Tuning the band gap of BiI (C2/m) by biaxial strain in the (100) plane

This entry determines, by rev-vdW-DF2 calculations in VASP, the biaxial strain in the (100) plane at which BiI (C2/m) attains a band gap of 0.59 eV within 0.01 eV. For this question I am restricted to runs at -0.5, 0, +0.5 and +1 %.

I start at 0 % and obtain 0.57 eV. That is too low, and one run does not show which way to go, so I make a second run at +0.5 %. It gives 0.52 eV. I reverse direction and try -0.5 %, as the last step went the wrong way. It yields 0.63 eV. I end the search without a match. Between -0.5 % and 0 %, two neighbouring settings, the result passes 0.59 eV, yet both fall outside the tolerance. Of the two, 0 % comes closest with 0.57 eV. Interpolating linearly, I place the target at about -0.17 %.